The question addressed here is what biaxial strain in the (0001) plane gives Si3C (R3m) a Fermi velocity of 7.974 ×10⁵ m/s, allowing a deviation of 0.100 ×10⁵ m/s. It is answered by calculations with r2SCAN in VASP. The geometries were taken from an earlier relaxation performed with PBE. The available settings are limited to -2.4, -1.2, 0 and +1.2 %.

At 0 %, the initial calculation yields 6.596 ×10⁵ m/s.

Being below the target, the first value does not by itself indicate how to proceed, so −1.2 % is tried next and gives 7.367 ×10⁵ m/s.

A linear estimate from the last two results places the target near −2.1 %, so the next run is made at −2.4 %, yielding 7.994 ×10⁵ m/s.

This agrees with the target of 7.974 ×10⁵ m/s within the tolerance, and the search ends after three runs.